## Adjusting the strain along [010] under uniaxial stress until Si5GeN8 (Pm) has the required minimum direct gap

I looked for the strain along [010] under uniaxial stress at which the minimum direct gap of Si5GeN8 (Pm) hits 5.04 eV (tolerance 0.01 eV), using LAK in VASP. The structures were relaxed with r2SCAN beforehand. Runs are only available at -1, 0, +1 and +2 %.

Starting at 0 %: 5.18 eV. Too high, but one run can't show which way to move. A second run at +2 %: 5.04 eV. Close enough to 5.04 eV, so that ends the search after two runs.